## Searching crystals that contain tantalum for a target bulk modulus

Which of these 15 crystals that contain tantalum reaches a bulk modulus of 180.4 GPa, to within 6.0 GPa? To find out, we run PET-MAD-S 1.6 calculations in UPET, one crystal after another. The table below lists the mean nearest-neighbour distance of each candidate, taken from earlier calculations.

| candidate | structure | mean nearest-neighbour distance (Å) |
|---|---|---|
| Ta3WC4 | Pm-3m | 2.22 |
| TaAl5 | P-3m1 | 2.81 |
| TaSiC2 | P-4m2 | 1.96 |
| Ta2W2Mo | Fmm2 | 2.74 |
| TaAl6W | C2/m | 2.69 |
| TaWCN | Pmn2_1 | 2.19 |
| TaNbGe4 | P2 | 2.66 |
| TaMoC2 | P-6m2 | 2.21 |
| TaMoN2 | C2/m | 2.18 |
| Hf2TaC3 | P-3m1 | 2.27 |
| HfTi2TaSi4Ge4 | C222 | 2.59 |
| TaW | Imma | 2.77 |
| TaWMo2 | Heusler | 2.77 |
| TaNb3WC5 | R3m | 2.22 |
| TaRu11 | R32 | 2.64 |

For crystals that contain tantalum, earlier calculations suggest that as mean nearest-neighbour distance rises, bulk modulus tends to fall. The choice of the next candidate follows this trend.

For TaRu11, the first candidate, we get 253.6 GPa. We need to come down, so we try TaAl5, whose mean nearest-neighbour distance of 2.81 Å is larger. The calculation gives 113.9 GPa. A linear estimate from the last two results points to a mean nearest-neighbour distance of roughly 2.73 Å. We take Ta2W2Mo, at 2.74 Å the nearest one left, and obtain 181.9 GPa. The calculation for Ta2W2Mo gives 181.9 GPa, so the target is met. In all, three runs were needed.